The goal is a crystal with a band gap of 0.477 eV, within 0.060 eV, from among 12 crystals of space group P3m1 that contain phosphorus. Each candidate is computed separately using PBE in VASP 6.6.1.

For each candidate, the formation energy is already available from previous calculations.

| candidate | formation energy (eV/atom) |
|---|---|
| In3As2P | -0.2315 |
| Ga3As2P | -0.3491 |
| In3SbPN | 0.1528 |
| Al6As5P | -0.5019 |
| Ca2PH | -0.8275 |
| Ga2AsP | -0.3640 |
| ScInPN | -0.6398 |
| AlGa5As5P | -0.3637 |
| HfTa3P2C2 | -0.5163 |
| AlGa3Sb3P | -0.1575 |
| Al3As2P | -0.5269 |
| In6As5P | -0.2261 |

In earlier results for crystals of space group P3m1 that contain phosphorus, the formation energy and the band gap mostly move in opposite directions: a higher formation energy comes with a smaller band gap. The search uses this.

The first candidate is Ca2PH. Its band gap comes out as 1.609 eV. A value above the target calls for a higher formation energy. The choice is Ga2AsP, whose formation energy is -0.3640 eV/atom, and its result is 0.700 eV. A linear estimate places the target at a formation energy of about -0.2503 eV/atom. Among those not yet calculated, In3As2P comes closest with -0.2315 eV/atom. It yields 0.000 eV. The last two results, taken on a straight line, point to a formation energy near -0.3218 eV/atom. The next candidate is therefore Ga3As2P, at -0.3491 eV/atom, which gives 0.506 eV. This crystal is the one sought, and the search ends.